Calculations with BLYP in VASP 6.6.1 are made for one candidate at a time to find which of 8 crystals of space group R-3m has a formation energy of −1.67 eV/atom to within 0.03 eV/atom.

Values of mean atomic mass, available for all candidates, are given in the following table.

| candidate | mean atomic mass (u) |
|---|---|
| Al4Cu | 34 |
| Zr3Hf3N8 | 66 |
| Nb2AlN | 57 |
| Al2PN | 25 |
| Hf2AlN | 99 |
| Al4Ni | 33 |
| Zr3Si3N8 | 34 |
| Al4C3 | 21 |

The choice of candidates follows a trend seen earlier for crystals of space group R-3m. Where the mean atomic mass is higher, the formation energy is mostly lower.

The first candidate is Al4C3. Its formation energy comes out as −0.40 eV/atom. This is too high, so a crystal with a higher mean atomic mass is next: Zr3Hf3N8, with 66 u. It gives −1.67 eV/atom. The search ends here with this crystal. Total: two runs.